This search looked for the biaxial strain in the (001) plane that gave ZnS (zinc blende) a band gap of 1.99 eV, within 0.01 eV. The band gap was calculated with PBE, using FLEUR MaX-R8.1. For the geometry, structures that had previously been relaxed with PBEsol were used. We were able to run the calculations at -1.5, 0, +1.5 and +3 % and at no other settings.

The search began at 0 %, with a result of 2.22 eV. The value was above the target. Since one run could not show the direction, a second run was made at +3 %, which gave 1.98 eV. This result was close enough to the target of 1.99 eV, and the search was stopped after two runs.